## Selecting from crystals of space group R3m by maximum zone-centre phonon frequency without LO shift

The task is to find, among 8 crystals of space group R3m, the one with a maximum zone-centre phonon frequency without LO shift of 305 cm⁻¹ within 10 cm⁻¹. Calculations with PBEsol in the unnamed code treat the candidates one by one. Each candidate already has a calculated bulk modulus from earlier work, listed here:

| candidate | bulk modulus (GPa) |
|---|---|
| Al3GaInSb5 | 50.72 |
| Ga4In3Sb7 | 46.63 |
| VWC2 | 241.24 |
| ZrTiVC2 | 165.61 |
| Cd2PCl | 32.98 |
| Al2GaIn2N5 | 165.38 |
| Mg2Zn2CdS5 | 64.78 |
| CaMgSi2Ge2 | 61.17 |

The search relies on a trend from earlier results for crystals of space group R3m: where the bulk modulus is higher, the maximum zone-centre phonon frequency without LO shift is mostly higher as well.

Mg2Zn2CdS5 comes first and gives 384 cm⁻¹. Too high. A candidate with a lower bulk modulus follows, namely Cd2PCl at 32.98 GPa, and yields 300 cm⁻¹. This matches the target of 305 cm⁻¹, and the search ends after two runs.